At what strain along [11-20] under uniaxial stress does the volume per atom of VWMo2S8 (P3m1) reach 17.299 Å³, within 0.020 Å³? Calculations with PBE+D3(BJ) in GPAW answer this question. Runs are possible at 0, +1, +2 and +3 % and at no other setting.

At 0 %, the calculation yields 17.097 Å³.

At this stage the value is too low. Because stretching a crystal usually gives it more volume, the search moves to +1 %. The result is 17.206 Å³.

By a linear estimate, the target lies at about +1.9 %. The closest setting we can use is +2 %, which gives 17.311 Å³.

This lies within the tolerance. The search ends here.

The table below lists all runs described above in the order in which they were made.

| strain (%) | volume per atom (Å³) |
|---|---|
| 0 | 17.097 |
| 1 | 17.206 |
| 2 | 17.311 |